## Finding the biaxial strain in the (001) plane at which Mg3Br4F2 (I4/mmm) reaches a target band gap

The task is set for Mg3Br4F2 (I4/mmm). At which biaxial strain in the (001) plane does its band gap come to 3.363 eV, within 0.009 eV? Calculations with PBEsol in VASP are used to answer this. Calculations can be carried out at -1.2, 0, +1.2 and +2.4 %, and at no other settings.

A first run at 0 % gives 3.309 eV. The value is too low. Which way to go cannot be told from one run. A second run at +2.4 % gives 3.176 eV.

By a linear estimate, about -1.0 % is needed. This is rounded to -1.2 %. There, 3.362 eV is obtained. This is within the tolerance, and the search ends.